We wanted to find the pressure at which the minimum direct gap of Ca3SbN (Pm-3m) came to 0.970 eV, within 0.007 eV, and answered this with G0W0@PBE calculations in VASP. All crystal structures had been relaxed beforehand with PBEsol. Only 0, 1.5, 3 and 4.5 GPa were open to calculation, so the answer had to be chosen from among these values.

The first run, at 1.5 GPa, gave 0.930 eV.

The value was too low. Since one run could not tell us the direction, we tried 4.5 GPa next and obtained 0.834 eV.

From the last two runs, a linear estimate put the target at about 0.3 GPa. The nearest setting we could use was 0 GPa. It gave 0.975 eV.

This met the target: at 0 GPa the result was 0.975 eV.